Using HSE06@PBE in GPAW, we went through 14 crystals that contain hafnium one candidate at a time, looking for one with a band gap of 6.62 eV, within 0.20 eV. Structural relaxation was carried out separately, with PBEsol, ahead of these calculations.

The mean atomic mass of each candidate is already available, as the following table shows.

```
candidate     structure  mean atomic mass (u)
SrHfTaNbO8           Cm                 55.66
Sr3Zr2HfO9         Cmmm                 51.19
HfSiGeSnO8           C2                 43.83
ZrHfGe2O8           I-4                 45.25
HfSnS4             P2_1                 70.91
Hf3SnO8           P-4m2                 65.18
HfCdSi2O7            C2                 41.73
HfSiSn2O8          Immm                 47.67
LiHf2BiO6            R3                 66.89
HfGe2N4             R3m                 54.25
HfSi2GeSn2N8         Cm                 46.91
ZrHfSi2O8           I-4                 37.82
Zr3HfS8           I-42m                 59.05
HfSiO4             C2/m                 45.10
```

In earlier results for crystals that contain hafnium, candidates with a higher mean atomic mass mostly had a smaller band gap, so we let the mean atomic mass steer the search.

1. The search starts with HfSi2GeSn2N8, which gives 2.20 eV.
2. The result falls short of the target, which points to a lower mean atomic mass. We therefore take ZrHfSi2O8 (37.82 u) and obtain 6.52 eV.

The result falls within the tolerance, so this is the crystal the search was after.